**Crystals that contain antimony: selection by maximum zone-centre phonon frequency without LO shift**

Which of 10 crystals that contain antimony has a maximum zone-centre phonon frequency without LO shift of 95 cm⁻¹, within 20 cm⁻¹? To answer this, the maximum zone-centre phonon frequency without LO shift is computed with PET-OMat-S, using UPET, for one candidate at a time.

Each candidate's mean atomic mass is known beforehand and appears in the following table.

\begin{tabular}{lrr}
\hline
candidate & structure & mean atomic mass (u) \\
\hline
Al3Ga4Sb7 & R3m & 86.58 \\
InBSbN & R3m & 65.35 \\
K2Mg2BiSb & P4mm & 76.26 \\
AlGa2Sb3 & I-4m2 & 88.62 \\
InSb & P4/mmm & 118.29 \\
Ca6BiSbN2 & Fm-3m & 59.92 \\
Al2GaSbP2 & Imm2 & 51.23 \\
AlSb2P3 & I-4m2 & 60.57 \\
NaFeSb2O6 & R3 & 41.83 \\
Ga8AuSb & C222 & 87.65 \\
\hline
\end{tabular}

Among crystals that contain antimony, a higher mean atomic mass has mostly gone with a lower maximum zone-centre phonon frequency without LO shift in earlier results, and the search makes use of this. The first calculation is made for Al3Ga4Sb7 and yields 316 cm⁻¹. Since the result is above the target, a crystal with a higher mean atomic mass is chosen next. This is InSb, whose mean atomic mass is 118.29 u, and its result is 108 cm⁻¹. This is close enough to the target of 95 cm⁻¹, and the search among the crystals ends here.